Aim: find the pressure at which Y2O3 (P-3m1) has a lattice parameter c of 5.70 Å, within 0.01 Å. Calculations with PBE in CP2K. Only the following settings are open for runs: 0, 2.5, 5 and 10 GPa.

First run at 0 GPa: 5.91 Å.

So far the value is too high. The next run uses 5 GPa, chosen because pressure usually shortens the lattice parameters. It gives 5.80 Å.

A linear estimate gives about 9.5 GPa. Run at 10 GPa, nearest possible: 5.70 Å.

That meets the target 5.70 Å within tolerance. Search stopped after three runs.